We want to know the biaxial strain in the (11-20) plane for which the density of YRu3Si2 (P6/mmm) comes to 7.669 g/cm³ within 0.005 g/cm³. Calculations with MACE-MPA-0, carried out in MACE 0.3.16, will tell us. Only -1.5, -1, -0.5 and 0 % are available as settings for the runs, and any answer must be chosen from among them.

We begin with a run at -0.5 %, which gives 7.635 g/cm³. Our current result is too low, and we know that stretching a crystal usually lowers its density. This tells us which side of the range to search, and the next run, with -1.5 %, gives 7.702 g/cm³. The linear estimate based on the last two runs is about -1.01 %. Since -1 % is the nearest setting we have, we run there and find 7.668 g/cm³. This meets the target of 7.669 g/cm³ within the tolerance, and the search is complete.

For reference, all of these runs are collected in the following table in the order they were made.

```
strain (%)	density (g/cm³)
-0.5	7.635
-1.5	7.702
-1	7.668
```